Search over biaxial strain in the (0001) plane for a target volume per atom in TaMoSe4 (P-6m2)

For TaMoSe4 (P-6m2), we vary the biaxial strain in the (0001) plane until the volume per atom matches 19.7 Å³ within 0.1 Å³. All runs use PBE+D3(BJ) in GPAW 26.7.0. The available settings are limited to -2.25, -1.5, -0.75 and 0 %.

We start at 0 % and obtain 20.5 Å³.
We know that stretching a crystal usually gives it more volume. As the present value is too high, the search continues with −1.5 % and obtains 20.0 Å³.
The last two runs define a straight line that meets the target at about −2.40 %. We therefore calculate at −2.25 %, the nearest option, which gives 19.7 Å³.
This lies within the tolerance of the target, and the search ends here.